Calculations with PBEsol in the unnamed plane-wave code, done one candidate at a time, were used to find which of 11 vanadium-doped crystals that contain carbon has a substitution energy of 0.6 eV, within 0.1 eV. Known distances to the site's neighbours from earlier calculations, per candidate:

\begin{tabular}{lrrr}
\hline
candidate & crystal structure & defect & mean distance to neighbours (Å) \\
\hline
WSi4C5 & R3m & V-doped, cell of 40 atoms & 1.956 \\
TaNbC2 & R-3m & V-doped, cell of 28 atoms & 2.182 \\
HfTi3CN3 & R3m & V-doped, +4.5\% biaxial strain in the (0001) plane, cell of 32 atoms & 2.177 \\
Zr2W2C3 & R3m & V-doped, cell of 28 atoms & 2.041 \\
Zr2Ta5C7 & C2/m & V-doped, cell of 28 atoms & 2.213 \\
ZrCr3Al2C2 & P3m1 & V-doped, cell of 32 atoms & 1.982 \\
TiTaC & Imma & V-doped, cell of 24 atoms & 2.050 \\
GaMo2C & P6\_3/mmc & V-doped, cell of 32 atoms & 2.015 \\
Zr3HfC4 & Pm-3m & V-doped, cell of 32 atoms & 2.230 \\
Hf2TiC3 & Cmmm & V-doped, cell of 24 atoms & 2.213 \\
Cr23C6 & Fm-3m & V-doped, cell of 29 atoms & 2.538 \\
\hline
\end{tabular}

Earlier results for vanadium-doped crystals that contain carbon show that those with a larger distance to the site's neighbours mostly have a higher substitution energy. That guides the choice here.

1. First candidate: V-doped GaMo2C, with a substitution energy of −0.8 eV.
2. Below target, so the next candidate has a larger distance to the site's neighbours: V-doped Zr3HfC4 at 2.230 Å. It gives 1.8 eV.
3. Linear estimate from the last two points: distance to the site's neighbours about 2.131 Å. Nearest candidate left: V-doped HfTi3CN3 at 2.177 Å. Result: 1.7 eV.
4. Since the value is too high, a smaller distance to the site's neighbours is needed. V-doped Zr2W2C3, with 2.041 Å, gives −0.5 eV.
5. A linear estimate through the last two runs gives about 2.109 Å in distance to the site's neighbours. The closest candidate not yet run is V-doped TiTaC, at 2.050 Å. It gives 0.5 eV.

This crystal meets the target within the tolerance. Total: five runs.